The question was which of 14 crystals of space group Amm2 that contain oxygen would reach an effective electron mass of 0.85 mₑ, to within 0.05 mₑ. To answer it, the effective electron mass was calculated for one candidate after another with mBJ, using VASP 6.6.1. The atomic positions and cell shapes came from an earlier relaxation with PBEsol.

Before the search, the band gap of each candidate was collected from earlier calculations:

| candidate | band gap (eV) |
|---|---|
| Ba2ScNbO6 | 2.112 |
| Hf2TlSbO6 | 3.577 |
| TaNbAg2O6 | 2.339 |
| Na2CuAuO4 | 1.585 |
| SrCdS2O8 | 6.214 |
| Ba2SrTi3O9 | 2.957 |
| SrTi2SnO6 | 1.895 |
| Mg2SeSO8 | 6.032 |
| Cd2SeSO8 | 5.054 |
| SrTi2PbO6 | 2.804 |
| RbK2Ta3B2O12 | 4.070 |
| KLaTi2O6 | 2.914 |
| ZrHfSn2Pb4O12 | 3.389 |
| Mg3ZnS3O | 3.745 |

Since earlier results for crystals of space group Amm2 that contain oxygen mostly paired a larger band gap with a smaller effective electron mass, this was used to decide which candidate to try.

I started with TaNbAg2O6, which gave 1.72 mₑ. The value was too high. The next candidate therefore had a larger band gap: Cd2SeSO8, with 5.054 eV, which gave 0.59 mₑ. The last two results, joined by a straight line, pointed to a band gap of about 4.429 eV. The next candidate was therefore RbK2Ta3B2O12, with 4.070 eV, and it gave 0.73 mₑ. A linear estimate based on the last two results gave a band gap of about 3.227 eV. The closest remaining candidate, ZrHfSn2Pb4O12 at 3.389 eV, gave 0.47 mₑ. Against the rule of thumb, ZrHfSn2Pb4O12 took the result further from the target. The band gap was clearly not the only thing that counted, and the search went on. To bring the value up, a candidate with a smaller band gap was needed. The choice was SrTi2PbO6, at 2.804 eV, and its result was 0.92 mₑ. From a straight line through the last two results, the target corresponded to a band gap of about 2.895 eV. Among the candidates left, KLaTi2O6 was nearest at 2.914 eV. Its result was 0.88 mₑ. Since this was close enough to 0.85 mₑ, this crystal was the one looked for and the search ended after six runs.